This section reports on a search for the share of Ga replaced by In at which GaP (wurtzite) attains a density of 4.142 g/cm³, with a tolerance of 0.030 g/cm³. All runs use PET-OMAD-S in UPET 0.3.1. The runs are restricted to 0, 33.3, 50, 83.3 and 100 %, and no other settings are available.

The initial run was made at 100 % and produced 4.761 g/cm³. The first run used the setting at one end of the range, and its value came out too high. That leaves only the settings on one side, so 50 % is tried next. It gives 4.521 g/cm³.

The last step went in the right direction but not far enough, so the next run was made further on, at 0 %. It gave 4.158 g/cm³. The target of 4.142 g/cm³ is thus reached at 0 %, where the value is 4.158 g/cm³.